For YTe (WC type), we look for the biaxial strain in the (0001) plane that brings the density to 5.91 g/cm³, allowing a tolerance of 0.01 g/cm³. Each run is an SCAN calculation in VASP 6.6.1. The settings open to us are limited to 0, +0.75, +1.5 and +2.25 %, so only these can be considered.

At 0 %, the first calculation yields 6.10 g/cm³. The result is too high. Physics helps with the next choice here: stretching a crystal usually lowers its density. Following this, we move to +1.5 %, which gives 5.97 g/cm³. A straight line through the last two runs reaches the target at about +2.19 %. The nearest setting available is +2.25 %, which gives 5.91 g/cm³. This is within the tolerance, so the search ends here.

For reference, here are all of these runs again, in the order in which they were made.

```
strain (%)  density (g/cm³)
0                      6.10
1.5                    5.97
2.25                   5.91
```